Calculations with LDA in VASP are used to search 10 films with (100) faces for one whose ionisation energy comes to 4.645 eV, allowing a deviation of 0.100 eV, with one candidate calculated at a time.

As a starting point, the table below collects the band gap of each candidate, as obtained in earlier calculations.

```
candidate       crystal structure    film  band gap (eV)
SnO2(100)                I4_1/amd   8.0 Å            1.6
Ga2InSb3(100)               I-4m2   8.7 Å            0.4
YSc5N6(100)                  C2/m   9.6 Å            0.2
Sr2TiSnO6(100)               I4/m   5.5 Å            3.1
Ag2Se(100)                   Cmcm   4.5 Å            1.7
Al2O3(100)                   C2/m  22.7 Å            4.4
Bi2Se3(100)                  Pnma   5.8 Å            0.9
Zr2TeSO2(100)                P2_1   5.8 Å            0.9
Sr2HfTiO6(100)               I4/m   8.3 Å            3.0
TiO2(100)                    Pbcn   9.0 Å            2.4
```

The choice of candidates is guided by earlier results for films with (100) faces, in which the ionisation energy is mostly higher where the band gap is larger.

The search begins with Sr2TiSnO6(100), whose ionisation energy comes out as 5.826 eV. The result is too high, so a candidate with a smaller band gap is needed, and Ag2Se(100), at 1.7 eV, gives 5.709 eV. Since this is too high, a crystal with a smaller band gap is taken next: Ga2InSb3(100), with a band gap of 0.4 eV, which gives 4.661 eV. It follows that this is the crystal being looked for, found after three runs.